## The bulk modulus of crystals that contain cadmium: locating a crystal with a wanted value

The question is which of 13 crystals that contain cadmium has a bulk modulus of 28.9 GPa, within 2.0 GPa. It is answered by calculating the bulk modulus of the candidates one by one, with PBE in VASP.

The table below gives the mean nearest-neighbour distance for each candidate, as obtained in earlier calculations.

```
candidate,structure,mean nearest-neighbour distance (Å)
CdS,wurtzite,2.5677
ZnCd4TeSe4,R3m,2.6443
Li2CdSiTe4,I-4,2.6475
Be4CdSe5,I-4m2,2.2969
Sc3CdC,Pm-3m,2.4738
HgCdTe2,R3m,2.8722
MgZn2CdSe4,P-42m,2.5332
MgCdGe2As4,I-4,2.5226
ZnCd3Te2Se2,P3m1,2.6891
Mg2ZnCdTe4,Pm,2.7557
NaCd3,Fm-3m,3.1185
CdPb3S4,R-3m,2.9164
ZnCdHgSe3,P3m1,2.5927
```

For crystals that contain cadmium, the mean nearest-neighbour distance and the bulk modulus have mostly moved in opposite directions in earlier results: a larger mean nearest-neighbour distance went with a lower bulk modulus. The next candidate is chosen on this basis.

First, Be4CdSe5 is calculated, and a value of 67.8 GPa is found. A larger mean nearest-neighbour distance should bring the value down, so ZnCd3Te2Se2 is chosen, with 2.6891 Å. Its result is 40.2 GPa. From the last two results, a straight line suggests a mean nearest-neighbour distance of about 2.8497 Å. The candidate closest to this is HgCdTe2, with 2.8722 Å, and a value of 34.7 GPa is found. The next candidate is chosen with a straight line through the last two results, which meets the target at a mean nearest-neighbour distance of about 3.0653 Å. This is closest to NaCd3 (3.1185 Å), which gives 30.3 GPa. This result lies within the tolerance, and the search among the crystals is stopped here after four runs.